Searching among crystals that contain silicon for a chosen band gap

Here, 13 crystals that contain silicon are candidates for a band gap of 0.417 eV, with a tolerance of 0.050 eV. Their band gaps are calculated singly with PW91, run in VASP 6.6.1, until one fits.

For each candidate, the mean nearest-neighbour distance is already known from previous calculations:

| candidate | structure | mean nearest-neighbour distance (Å) |
|---|---|---|
| TiCd2SiO6 | Fm-3m | 1.98 |
| SiGe3 | R3m | 2.45 |
| WMoSi | R3m | 2.68 |
| ZrHfSiO6 | P3m1 | 2.00 |
| Si7Ge | P-43m | 2.38 |
| TaSi2 | P6_222 | 2.59 |
| LaRu2Si2 | I4/mmm | 2.57 |
| SiC | NiAs type | 2.04 |
| Si2GeSn | Pmm2 | 2.47 |
| CrSi2 | P6_222 | 2.48 |
| ZrHfSiGeO8 | Pmmm | 1.94 |
| SiTe2 | I-42d | 2.55 |
| SiSnPbC | P3m1 | 2.25 |

Previous results for crystals that contain silicon reveal that the mean nearest-neighbour distance and the band gap tend to move in opposite directions, those with a larger mean nearest-neighbour distance mostly having a smaller band gap. This helps to narrow the search.

The first calculation, for ZrHfSiO6, yields 2.454 eV.

The last result lies above the target, which points to a crystal with a larger mean nearest-neighbour distance. WMoSi, at 2.68 Å, produces 0.000 eV.

The target should lie near a mean nearest-neighbour distance of 2.56 Å, by a straight line through the last two results. LaRu2Si2 has 2.57 Å, the nearest value left. The calculation gives 0.000 eV.

Since the value is too low, the next candidate should have a smaller mean nearest-neighbour distance. Si7Ge, with 2.38 Å, gives 0.422 eV.

With this value close to 0.417 eV, the search has found its crystal after four runs.